For MnIr (P4/mmm), we search for the biaxial strain in the (001) plane that gives a maximum atomic spin moment of 2.009 μB within 0.030 μB, using PBEsol in VASP 6.6.1. Runs exist only at the following settings: -2.4, -1.2, 0, +1.2 and +2.4 %.

The first run, at −1.2 %, gives 1.891 μB. Too low, but one run leaves the direction unknown. We therefore run at 0 %, which yields 2.028 μB. The target, 2.009 μB, is reached within the tolerance, and the search stops.